I want to know at what pressure the band gap of WMoS4 (Pmma) comes to 0.731 eV, within 0.010 eV, and I determine this from PBE+D3(BJ) calculations run in the unnamed plane-wave code. Runs are available only at 0, 1, 2, 3 and 4 GPa.

Starting point: 0 GPa, with a result of 0.761 eV. The first run was at the end of the setting range, and its value was too high. With only one direction left, I moved to 1 GPa, which gave 0.687 eV. No setting meets the target. The target of 0.731 eV lies between the results for 0 GPa and 1 GPa, which are neighbours, but neither is within tolerance. The closest is 0 GPa with 0.761 eV. A straight line between the two results reaches 0.731 eV at about 0.4 GPa.